Which of 9 crystals of space group P4/mmm has an elastic constant C12 of 50.3 GPa, within 3.0 GPa? I calculate the elastic constant C12 one candidate at a time with PET-OMat-S in UPET 0.3.1. The table below lists the volume per atom of every candidate, taken from earlier calculations.

| candidate | volume per atom (Å³) |
|---|---|
| LuGa2Pt | 18.1 |
| ZrHfCN | 12.3 |
| GeSnS2 | 22.7 |
| InNiAu2 | 16.9 |
| Al9CuAg2 | 16.3 |
| Ba2NbInO6 | 15.0 |
| CaSm | 36.7 |
| In4NiCu | 20.8 |
| Sn2TeS | 29.3 |

Within crystals of space group P4/mmm, earlier results link a larger volume per atom to a lower elastic constant C12 in most cases. I let this steer the search.

My first run is for CaSm. The elastic constant C12 is 3.7 GPa. Since the value falls short, I move to a smaller volume per atom and choose Sn2TeS (29.3 Å³). The result is 52.4 GPa. That puts it within the tolerance of the target, so this is the crystal sought, found after two runs.